Among 9 crystals that contain indium, we look for a minimum direct gap of 2.60 eV. Anything within 0.08 eV will do. The minimum direct gap comes from SCAN calculations in GPAW 26.7.0, done for one candidate after another. Keep in mind where the structures come from. They were relaxed earlier with LDA.

Below is the known mean atomic mass of each candidate.

| candidate | mean atomic mass (u) |
|---|---|
| AlGa4In3P8 (R3m) | 56.13 |
| GaIn2AsP2 (Imm2) | 72.71 |
| In2BAsP2 (Imm2) | 62.89 |
| Ga2InP3 (Cc) | 57.86 |
| ScInCu2O4 (P-3m1) | 43.86 |
| ScAlInN3 (P3m1) | 38.13 |
| AlGaIn4As6 (P3m1) | 83.79 |
| AlGa4In3As8 (R3m) | 78.11 |
| GaIn7As2P6 (Pm) | 75.57 |

Here a rule from crystals that contain indium helps. As the mean atomic mass goes up, the minimum direct gap mostly goes down in these crystals. We choose accordingly.

We start with GaIn7As2P6. The result is 0.88 eV.

With the result below the target, the search moved to ScInCu2O4, whose mean atomic mass is lower at 43.86 u, and obtained 1.79 eV.

To bring the value up, the next candidate has a lower mean atomic mass: ScAlInN3 (38.13 u). The result is 2.77 eV.

So far, nothing fits. Our rule, applied to the results, narrows the mean atomic mass to the range from 38.13 u to 43.86 u. We have no untried crystal in that range. The best we found was ScAlInN3, at 2.77 eV.